Finding the biaxial strain in the (0001) plane that gives ZrHf (WC type) a chosen Fermi velocity

Aim: find the biaxial strain in the (0001) plane at which ZrHf (WC type) has a Fermi velocity of 3.894 ×10⁵ m/s, within 0.010 ×10⁵ m/s. Method: r2SCAN, run in VASP. Calculations are limited to 0, +1, +2 and +3 %.

Starting at 0 %, the value comes out at 3.702 ×10⁵ m/s. +1 % comes next and gives 3.804 ×10⁵ m/s. The opening run, made at the end of the range, came out too low, which left only one direction to search. The last two runs, joined by a straight line, point to about +1.9 %. The run is made at +2 %, the nearest setting, and gives 3.896 ×10⁵ m/s. +2 % is the answer, with 3.896 ×10⁵ m/s. In total the search used three runs.